For LaScO3 (P3m1), the aim is a lattice parameter c of 5.5183 Å, within 0.0100 Å, and the pressure needed for it is sought through calculations with PBEsol in Quantum ESPRESSO 7.5. Runs could be performed at 0, 3, 6 and 12 GPa and at no other settings.

Starting at 3 GPa, the value obtained is 5.7049 Å. The value so far was too high. Since pressure usually shortens the lattice parameters, the next run moved to 12 GPa, which gave 5.5202 Å. The result falls within the tolerance, which concluded the search.